The target is a volume per atom of 15.1 Å³ for TaNb3P4 (Cm), within 0.1 Å³. We calculate with PBEsol in VASP to locate the share of Nb replaced by V that gives it. Runs are available at 0, 33.3, 66.7 and 100 % and at no other setting.

The search begins at 100 %, which gives 13.6 Å³.
With the first run at an end setting already too low, the search continues in the one direction left open. It tries 33.3 % and obtains 14.9 Å³.
The change points the right way but falls short. We go on to 0 % and obtain 15.5 Å³.
No available setting meets the tolerance. The neighbouring settings 0 % and 33.3 % bracket the target of 15.1 Å³, yet both miss it. Of the two, 33.3 % comes closest at 14.9 Å³. Linear interpolation places the target at about 22 %.

We collect all runs in the following table, in the order in which they are made.

```
share replaced (%)  volume per atom (Å³)
100                                 13.6
33.3                                14.9
0                                   15.5
```